From a set of 9 crystals that contain aluminium, a crystal with a Young's modulus of 209.82 GPa is sought, with a tolerance of 8.00 GPa. The Young's modulus is computed for one candidate at a time using PET-OMat-S in UPET 0.3.1.

The table below lists the previously calculated formation energy for each of the candidates.

| candidate | formation energy (eV/atom) |
|---|---|
| Al2Cu5Ag (R-3m) | -0.1190 |
| BaEuAl8 (Cmmm) | -0.2605 |
| Al3Fe5 (Cmmm) | -0.2483 |
| Al4Ga2Sb3AsP2 (Pm) | -0.2617 |
| HfCrAlC (P6_3mc) | -0.3962 |
| Al3Co2Ir (P4/mmm) | -0.7195 |
| TaAlRu2 (P4/mmm) | -0.6530 |
| BeAl2SiN4 (I-42m) | -1.3300 |
| Al4Ga2SbAs5 (P3m1) | -0.3508 |

In earlier results for crystals that contain aluminium, those with a higher formation energy have mostly shown a lower Young's modulus. The search makes use of this relation when selecting candidates. The first candidate is Al2Cu5Ag, whose Young's modulus comes out as 85.31 GPa. Being below the target, this result points to a crystal with a lower formation energy. TaAlRu2, whose formation energy is -0.6530 eV/atom, gives 286.04 GPa. Fitting a straight line to the last two points gives a formation energy of roughly -0.4502 eV/atom for the target. Among the candidates left, HfCrAlC, with -0.3962 eV/atom, is closest. Its result is 251.99 GPa. The value lies above the target. The search therefore moves to Al3Fe5, whose formation energy of -0.2483 eV/atom is higher, and obtains 208.16 GPa. The value agrees with the target of 209.82 GPa within the tolerance, so this crystal is the one being looked for.